## Uniaxial strain along x and the volume per atom of ZnO (wurtzite)

Problem: determine the uniaxial strain along x that gives ZnO (wurtzite) a volume per atom of 12.54 Å³ ± 0.02 Å³. Method: PBE, as run in the unnamed code. For this question, the available settings are 0, +0.6, +1.2, +1.8, +2.4 and +3 % only.

A first calculation at +2.4 % gives 12.62 Å³. Result so far: too high. Physical basis for the next step: stretching a crystal usually gives it more volume. Next setting: +1.8 %, giving 12.55 Å³. This meets the target of 12.54 Å³ within the tolerance. The search is complete.